The task: find, among 13 crystals that contain hafnium, a crystal whose formation energy is -2.4786 eV/atom within 0.1000 eV/atom. We run PBE in CP2K, one candidate at a time. The table shows the volume per atom of every candidate, taken from earlier calculations.

```
candidate     structure  volume per atom (Å³)
Hf3SnTeSe2S5         Cm                25.305
HfTa3C4           Pm-3m                11.381
HfGeO4            P-4m2                10.883
ZrHf2TiO8         P-42m                10.849
HfCdSbN            P3m1                25.429
HfCdO3               Cm                12.782
Hf2Ti3W3Si8        Pmm2                15.666
Hf2Ta2NbC5         Imm2                11.652
Sr3HfSnO7          I4mm                14.963
Hf2S           P6_3/mmc                19.494
Sr2HfPbO6        P4/mmm                14.981
ZrHf               Cmmm                22.727
Zr2HfCN2           Immm                12.359
```

In earlier results for crystals that contain hafnium, the formation energy was mostly higher where the volume per atom was larger. This tells us which candidate to try next.

We start with HfCdSbN: -0.0789 eV/atom. That is too high, so the next pick has a smaller volume per atom: HfCdO3, at 12.782 Å³. It gives -2.4694 eV/atom. This is the crystal we were after, found after two runs.